Finding the thickness of a film with (0001) faces that gives Ag (hcp) the wanted work function

At which thickness of a film with (0001) faces does the work function of Ag (hcp) reach 4.525 eV, within 0.007 eV? We answered this with calculations using WC in Quantum ESPRESSO. We took structures that had already been relaxed with PBE. The available runs are restricted to 7.3, 9.7, 12.1 and 14.5 Å, and intermediate settings were not computed.

The search began at 7.3 Å, where the value is 4.711 eV. With the first run at an extreme setting giving too high a value, there was only one way to go, and 12.1 Å was run next, giving 4.547 eV. The change was in the right direction but too small, and the next run, at 14.5 Å, goes further. It gives 4.529 eV. The result falls within the tolerance, so no further runs are needed. In total the search took three runs.